Calculations with HSE06@PBE in GPAW are used to determine the strain along [1-100] under uniaxial stress at which Ge5SnN8 (R-3m) attains a band gap of 2.013 eV, to within 0.009 eV. It should be said that the structures were not relaxed in these calculations but had been relaxed beforehand with PBE. The calculations, however, can be carried out only at the settings -1, 0, +1 and +2 %, and the answer must therefore be sought among these values.

Starting at 0 %, one obtains 2.165 eV. Being too high, this calls for a change of setting, but its direction cannot be told from one run. A second run at -1 % gives 2.184 eV.

Going the other way, since the last step led away from the target, we try +1 % and obtain 2.092 eV. On a linear estimate based on the last two runs the target lies at roughly +2.7 %. Of the settings available, +2 % comes closest, and there the result is 2.010 eV. The value is within the tolerance, so the search stops at this point.

A complete record of the runs, listed in the order of their execution, is given in the table below.

```
strain (%)  band gap (eV)
0                   2.165
-1                  2.184
1                   2.092
2                   2.010
```